### Finding a crystal with a target bulk modulus among crystals with the Heusler structure

The aim was to find, among 11 crystals with the Heusler structure, a crystal whose bulk modulus is 127 GPa to within 5 GPa. Each candidate was calculated separately using LDA in GPAW.

From earlier calculations, the volume per atom is already available for all candidates:

```
candidate  volume per atom (Å³)
ScNi2Sn                   14.18
Li2AlAg                   14.18
TiTaCu2                   13.88
TiInCu2                   14.11
HfInAg2                   17.94
TiNi2Sn                   13.31
ScInCu2                   15.14
TiAlCu2                   12.83
Ru2SiGe                   12.70
MgZnAg2                   15.52
Li2AgAu                   14.05
```

Earlier results for crystals with the Heusler structure show that those with a larger volume per atom mostly have a lower bulk modulus, and this is used to guide the choice of candidates.

Starting with TiInCu2, the result is 152 GPa. The value is too high. Moving to a larger volume per atom, the next candidate was ScInCu2, with 15.14 Å³, and it gave 124 GPa. The result agrees with 127 GPa, which identifies this crystal as the one sought.